**Searching among crystals that contain zinc for a given transverse speed of sound**

Among 11 crystals that contain zinc, which one has a transverse speed of sound equal to 1.88 km/s, to within 0.05 km/s? We answer this by calculating the transverse speed of sound of candidates in turn, using SevenNet-0 in SevenNet 0.13.0.

The table lists the candidates together with their mean atomic masses, which are already known.

<table>
<tr><th>candidate</th><th>structure</th><th>mean atomic mass (u)</th></tr>
<tr><td>HfZn3AlGa2</td><td>C2/m</td><td>77.3</td></tr>
<tr><td>ZnS</td><td>wurtzite</td><td>48.7</td></tr>
<tr><td>MnZnS2</td><td>R3m</td><td>46.1</td></tr>
<tr><td>LiZnF3</td><td>Pnma</td><td>25.9</td></tr>
<tr><td>MgZnCd2O4</td><td>P3m1</td><td>47.3</td></tr>
<tr><td>Zn2HgTe2Se</td><td>P3m1</td><td>110.9</td></tr>
<tr><td>ZnCd4O5</td><td>R-3m</td><td>59.5</td></tr>
<tr><td>ZnInNiAs</td><td>P3m1</td><td>78.5</td></tr>
<tr><td>Zn2GeSnAs4</td><td>I-4</td><td>77.7</td></tr>
<tr><td>BaZnNF</td><td>P4/nmm</td><td>58.9</td></tr>
<tr><td>ZnCo3C</td><td>Pm-3m</td><td>50.8</td></tr>
</table>

In earlier results for crystals that contain zinc, those with a higher mean atomic mass have mostly had a lower transverse speed of sound, so we choose candidates with this in mind.

1. For the first candidate, ZnCo3C, we obtain a transverse speed of sound of 3.11 km/s.
2. To bring the value down, we move to ZnInNiAs, whose mean atomic mass of 78.5 u is higher. Its result is 1.35 km/s.
3. The straight line through the last pair of results reaches the target at a mean atomic mass of about 70.2 u. We therefore take HfZn3AlGa2, whose mean atomic mass is 77.3 u, and find 2.06 km/s.
4. That is too high, so we turn to a crystal with a higher mean atomic mass: Zn2GeSnAs4, whose mean atomic mass is 77.7 u. It gives 1.70 km/s.

After four runs, the position is as follows. The search rule and the values already obtained place the wanted mean atomic mass between 77.3 u and 77.7 u, yet no remaining candidate lies within those limits. The nearest we came was Zn2GeSnAs4, with 1.70 km/s.